How the effective hole mass of SrH2 (Pnma) depends on biaxial strain in the (001) plane

The target is an effective hole mass of 2.30 mₑ for SrH2 (Pnma), within 0.03 mₑ. I varied the biaxial strain in the (001) plane and calculated each setting with WC in SIESTA. At the moment the only settings I can compute are -3.6, -2.4, -1.2 and 0 %.

The first run, at -2.4 %, gives 2.09 mₑ.

That is too low. One run doesn't show which way to go, so I made a second one at -1.2 %. It gives 2.29 mₑ.

That is within the tolerance, so the search stops here.